Which biaxial strain in the (0001) plane brings the density of CdCu7O8 (P3m1) to 6.087 g/cm³, within 0.005 g/cm³, can be answered with r2SCAN calculations in VASP 6.6.1, and that is what was done here. Keep in mind that the available settings are limited to -1.5, -1, -0.5 and 0 %.

The search begins at -1 %, which gives 6.120 g/cm³. Because stretching a crystal usually lowers its density, a result that is too high points toward 0 %. Running that setting gives 6.061 g/cm³. A straight line through the last two runs reaches the target at about -0.44 %. The nearest available setting is -0.5 %, which gives 6.090 g/cm³. That falls within the tolerance, so no further runs are needed.